PBE calculations in CP2K 2026.2 are run one candidate at a time to find which of 9 crystals of space group P4/mmm that contain molybdenum has a mean nearest-neighbour distance of 2.7287 Å, within 0.0300 Å.

Known values of mean atomic mass for all candidates are as follows.

```
candidate	mean atomic mass (u)
ReMoO6	47.3
VMoC2	42.7
W3MoS12	64.5
W3MoSe12	99.7
TaCo6Mo	78.8
Co2AgMo	80.4
WMo3	117.9
VMoN2	43.7
W3MoO12	52.5
```

Guiding the choice here is a trend from earlier results for crystals of space group P4/mmm that contain molybdenum, in which a higher mean atomic mass mostly comes with a larger mean nearest-neighbour distance.

1. The search begins with W3MoS12, which gives 2.3298 Å.
2. Since the result is too low, W3MoSe12 is chosen for its higher mean atomic mass (99.7 u). It gives 2.4670 Å.
3. Too low. Next comes WMo3, whose mean atomic mass is higher at 117.9 u, and it gives 2.7391 Å.

With the target of 2.7287 Å met within the tolerance, this crystal is the one that was looked for.